**Finding the biaxial strain in the (100) plane that gives ZrSiO4 (I4_1/a) a chosen density**

We want to find the biaxial strain in the (100) plane at which ZrSiO4 (I4_1/a) has a density of 4.98 g/cm³, give or take 0.01 g/cm³. To get there we run rigid-ion Morse calculations in LAMMPS. Keep in mind that runs are possible only at -2, -1, 0, +1 and +2 %, and at no other setting.

We begin at 0 %, which gives 5.11 g/cm³. The result is too high. It helps to recall that stretching a crystal usually lowers its density. Following that, we try +1 %, which gives 5.04 g/cm³. A straight line through the two most recent points crosses the target at about +1.9 %. Running at the nearest setting, +2 %, gives 4.98 g/cm³. This is close enough to 4.98 g/cm³, and we can stop after three runs.

Every run mentioned so far appears in the table below, earliest first.

```
strain (%)  density (g/cm³)
0                      5.11
1                      5.04
2                      4.98
```